## Finding the biaxial strain in the (0001) plane that gives CaPd4O8 (R-3m) the in-plane stress I want

Which biaxial strain in the (0001) plane brings the in-plane stress of CaPd4O8 (R-3m) to -6.437 GPa, within 0.600 GPa, can be answered with BEEF-vdW calculations in VASP, and that is what was done here. The choice is restricted to -3, -1.5, +1.5 and +3 %, since those are the only settings at which runs can be made.

The search begins at -1.5 %, which gives -3.084 GPa. Because more stretching needs more tensile stress, a result that is too high points toward -3 %. Running that setting gives -6.315 GPa. That falls within the tolerance, so no further runs are needed.